**Reaching a chosen in-plane stress in Si7Ge5 (Cm) by adjusting biaxial strain in the (001) plane**

The question here concerns Si7Ge5 (Cm): what biaxial strain in the (001) plane brings its in-plane stress to -0.8 GPa, give or take 0.2 GPa? Calculations with Tersoff, carried out in LAMMPS, provide the answer. For this question we are restricted to runs at -1, -0.5, +0.5 and +1 %.

A first calculation at +0.5 % returns 0.8 GPa. The result up to this point is too high. It is known that more stretching needs more tensile stress, so the setting has to be shifted accordingly, and with -0.5 % the calculation gives -0.8 GPa. With this result inside the tolerance, the search stops, having taken two runs in total.